The target is a mean nearest-neighbour distance of 2.472 Å for W3Se2S4 (single layer), to within 0.002 Å. Runs with GFN1-xTB in tblite at different values of the biaxial strain in its plane are used to locate it. We were able to run the calculations at 0, +1.5, +3 and +4.5 %, and at no other settings.

The initial setting is 0 %, and it gives 2.439 Å. Because stretching a crystal usually moves its atoms apart, a result that is too low tells us which side of the range to try next. We therefore choose +3 % and obtain 2.461 Å. A straight line through the last two runs reaches the target at about +4.5 %. The nearest available setting is +4.5 %, which gives 2.473 Å. Since this matches the target of 2.472 Å within the tolerance, no further runs are needed.